Cu2AuI3 (P3m1): finding the right strain along [11-20] under uniaxial stress for a target uniaxial stress

Here's the question. At what strain along [11-20] under uniaxial stress does the uniaxial stress of Cu2AuI3 (P3m1) reach 0.8 GPa, within 0.1 GPa? We answer it with PBEsol calculations in VASP 6.6.1. Runs are possible at -2.4, -1.2, +1.2 and +2.4 %. That's the full list.

Let's begin at +1.2 %. We get 0.4 GPa.

Our value is too low. Because more stretching needs more tensile stress, the next step is +2.4 %. It gives 0.8 GPa.

That is within the tolerance. We stop here.